### Screening crystals of space group I-42m by minimum direct gap

We look for a minimum direct gap of 0.49 eV, within 0.09 eV, among 17 crystals of space group I-42m. One crystal is calculated at a time. The method is HSE06, and the program is VASP 6.6.1. Geometries were taken from an r2SCAN relaxation done beforehand. The mean atomic masses of all candidates are known in advance. They are shown below.

```
candidate   mean atomic mass (u)
Mg2GaCuTe4                 86.53
InCd2AgSe4                 95.42
KLaSn2O6                   51.14
BeCd3S4                    59.31
Zn2AgBO4                   39.18
GaCd2AgSe4                 89.79
BeAl2SiAs4                 48.84
HfZnCu2Se4                 85.86
CdAg2GeTe4                113.90
Zn2AlCuS4                  43.69
Ca2AlAgTe4                 90.68
TiZnCu2Se4                 69.53
CaCu2GeSe4                 69.46
HfSn3O8                    55.22
GaCu2BS4                   41.98
AlCd2AgSe4                 84.44
KMg2InS4                   41.35
```

Among crystals of space group I-42m, a higher mean atomic mass usually goes with a smaller minimum direct gap. The search uses this to pick the next candidate.

1. For Mg2GaCuTe4, the first candidate, the minimum direct gap is 1.89 eV.
2. The last result is too high. A higher mean atomic mass should help, so InCd2AgSe4 (95.42 u) is calculated. It gives 1.19 eV.
3. The value is too high. The next crystal, CdAg2GeTe4, has a higher mean atomic mass of 113.90 u. The result is 0.53 eV.

This crystal reaches 0.49 eV within the tolerance. The search stops here.